Target: a density of states near the Fermi level of 0.42 states/eV per atom for BaSrRuO4 (I4mm), within 0.01 states/eV per atom. Setting varied: biaxial strain in the (001) plane. Method: PBEsol in Quantum ESPRESSO 7.5. Values are available at -4.5, -3, -1.5 and 0 %. Other settings have no entries.

The search begins at -1.5 %, with a result of 0.47 states/eV per atom.

This is above the target, and the direction is not yet known. The next run is at -4.5 % and gives 0.38 states/eV per atom.

The last two runs give a linear estimate of about -3.2 %. The next run is at -3 %, the nearest available setting. It gives 0.42 states/eV per atom.

The target is met within the tolerance. The search ends after three runs.